In this part I wanted to find out which of 12 crystals of four elements has a formation energy of −0.5856 eV/atom, within 0.1000 eV/atom. I calculated the formation energy for one candidate at a time with LDA in VASP. Since the mean atomic mass was already available for all candidates, I collected it in this table.

| candidate | structure | mean atomic mass (u) |
|---|---|---|
| Li3AlMo2O6 | C2/m | 28.0 |
| LaNb2AlO8 | C2 | 40.0 |
| CaLaAuSi3 | Amm2 | 76.7 |
| MgSnTeS | R3m | 75.7 |
| Cd3TeSeS | Imm2 | 96.0 |
| Cd3BiAs2P | P-6m2 | 103.9 |
| AlBSbN | R3m | 43.4 |
| CaMn2BiSb | P3m1 | 96.1 |
| Ga3SbAsP | P3m1 | 72.8 |
| Ti2PtIrSi4 | Pm | 74.4 |
| SrCaSn2O6 | P4/mmm | 46.1 |
| SiGeN2O | Cm | 28.9 |

My choice was guided by a trend in earlier results for crystals of four elements: those with a higher mean atomic mass mostly also have a higher formation energy.

My first calculation was for SrCaSn2O6, with a result of −2.5320 eV/atom.

The value was too low. I therefore picked CaMn2BiSb, with a higher mean atomic mass of 96.1 u, and got 0.0318 eV/atom.

A straight line through the last two results puts the target at a mean atomic mass of about 84.1 u. Of the candidates left, CaLaAuSi3 (76.7 u) comes nearest, and it gave −0.7215 eV/atom.

This was too low, so I chose a crystal with a higher mean atomic mass next: Cd3TeSeS, whose mean atomic mass is 96.0 u. It gave −0.4994 eV/atom.

This crystal matches the target of −0.5856 eV/atom within the tolerance, which ended my search.